TiPdGe (P-62m): density against share of Pd replaced by Co

Which share of Pd replaced by Co gives TiPdGe (P-62m) a density of 7.36 g/cm³, to within 0.06 g/cm³? Calculations with SevenNet-0 in SevenNet are used to find out. Consider only 0, 33.3, 66.7 and 100 %, since runs at any other setting are not possible here.

The first run, at 33.3 %, gives 7.70 g/cm³. The result exceeds the target. With only one run the direction is unknown, so we calculate at 0 % as well and obtain 7.87 g/cm³. From the last two runs, a linear estimate gives 100 %. The run at the nearest setting, 100 %, yields 7.20 g/cm³. Drawing a straight line through the last two results puts the target near 76 %. The closest setting available is 66.7 %. It gives 7.49 g/cm³. The target 7.36 g/cm³ is bracketed by the adjacent settings 66.7 % and 100 %, but no setting gives a result within the tolerance. Of the two, 66.7 % is closer, at 7.49 g/cm³. A linear estimate places the target at about 82 %.